For CdPbTe2 (R-3m), I searched for the biaxial strain in the (0001) plane that sets its density to 7.57 g/cm³, within 0.01 g/cm³, using PBE in GPAW. Only the following settings could be computed: -0.5, 0, +0.5 and +1 %.

I started at 0 % and got 7.53 g/cm³. So far the value was too low. It is well established that stretching a crystal usually lowers its density, so the next setting to try was -0.5 %, and it gave 7.57 g/cm³. At -0.5 %, the result of 7.57 g/cm³ is close enough to 7.57 g/cm³. It took two runs.